Among 13 crystals that contain silicon, I looked for one with a maximum zone-centre phonon frequency without LO shift of 1043 cm⁻¹, within 8 cm⁻¹, calculating the maximum zone-centre phonon frequency without LO shift with rigid-ion Morse in LAMMPS for one candidate at a time. For each candidate, the mean nearest-neighbour distance has been calculated previously and is given in the following table.

```
candidate	structure	mean nearest-neighbour distance (Å)
ZnSiO3	Pnma	1.8599
SiGeSn2O8	R3m	1.7052
SiSn3O8	P3m1	1.7849
CaLi2SiO4	P3_121	1.7868
SiSn3O8	Cmmm	1.9257
Zn3SiO5	R3m	1.7836
MgSi2SnO7	C2	1.6815
Ti2SiGeO8	Imm2	1.8730
Mg2SiSn2O8	C2/m	1.8992
Mg4SiSnO8	I-4	1.8145
Si3Sn2O10	Imm2	1.6677
SnSiO4	I4_1md	1.8415
Zr2TiSiO8	Cmmm	1.8955
```

Among crystals that contain silicon, a larger mean nearest-neighbour distance has mostly gone together with a lower maximum zone-centre phonon frequency without LO shift in earlier results, and this guided the search.

The first calculation, for ZnSiO3, gave 938 cm⁻¹.

That is too low, so I took a crystal with a smaller mean nearest-neighbour distance next: SiGeSn2O8, with a mean nearest-neighbour distance of 1.7052 Å. It gave 1038 cm⁻¹.

This is the crystal I was looking for, so the search ends here.